Tuning the lattice parameter a of Ga2S3 (Cc) by pressure

The question for Ga2S3 (Cc) is which pressure puts its lattice parameter a at 10.83 Å, allowing 0.03 Å either way. We find out with PET-MAD-S 1.6 calculations in UPET 0.3.1. Only the settings 0, 2, 4 and 8 GPa were available for the calculations.

Starting with 0 GPa, we get 11.22 Å. The value so far is too high. Since pressure usually shortens the lattice parameters, the next setting should lie on the side that corrects this, so we try 4 GPa, which gives 10.85 Å. Since the result now agrees with the target within the tolerance, no further runs are needed.